# Searching crystals that contain phosphorus for a chosen effective hole mass

Which of 8 crystals that contain phosphorus has an effective hole mass of 3.07 mₑ, within 0.01 mₑ? We calculate the effective hole mass with RPBE+D3 in GPAW, one candidate at a time. For the structure relaxation, PBEsol was used, which is not the method behind the values shown here.

For each candidate we already have the band gap from previous calculations:

| candidate | band gap (eV) |
|---|---|
| Al2AsP (Pm) | 1.389 |
| Al5Ga2InAs6P2 (Pm) | 1.371 |
| Al2Ga2SbAsP2 (P-4) | 1.115 |
| BP (wurtzite) | 1.151 |
| Al2Ga2SbAsP2 (C2) | 1.073 |
| Ca2MgP2H4O10 (P-1) | 5.935 |
| Al3Ga2In3As6P2 (Pm) | 0.940 |
| Al4SbAsP2 (I-4) | 1.273 |

The choice of candidate is guided by earlier results for crystals that contain phosphorus, in which a larger band gap mostly came with a larger effective hole mass. First, we calculate BP. The result is 0.36 mₑ. The value lies below the target. We therefore choose a crystal with a larger band gap, namely Ca2MgP2H4O10 (5.935 eV), which gives 3.08 mₑ. Since this is close enough to 3.07 mₑ, we have found the crystal and stop here after two runs.